**Matching a wanted band gap within crystals that contain oxygen**

The task is to find, among 10 crystals that contain oxygen, one with a band gap of 0.87 eV (within 0.10 eV). Candidates are calculated one by one using LDA (VWN) in FLEUR. The geometries used here had been relaxed with PBE first.

The mean atomic mass of each candidate is known in advance and listed here.

```
candidate         structure  mean atomic mass (u)
YAlO3                   R32                    33
BaMgPt6O8              Pm-3                    91
InCuO2                 R-3m                    53
BaPbO3     cubic perovskite                    79
CdAl2O4              spinel                    33
ScAlO3               I4/mcm                    24
ZnRh2O4              spinel                    48
Cd2GeSnO6                R3                    51
SnPbSO2              P4/mmm                    78
SiSn3O8                C2/m                    43
```

In earlier results for crystals that contain oxygen, the band gap was mostly smaller where the mean atomic mass was higher. This helps decide which candidate to try.

The search opens with YAlO3, whose band gap is 4.00 eV. Since the result is too high, we turn to BaPbO3, which has a higher mean atomic mass (79 u). It gives 0.00 eV. The result is too low. We move to InCuO2, whose mean atomic mass is lower at 53 u, and get 0.20 eV. The value falls short, so we pick SiSn3O8, with a lower mean atomic mass of 43 u. Its result is 0.92 eV. That matches 0.87 eV within the tolerance, so this is our crystal.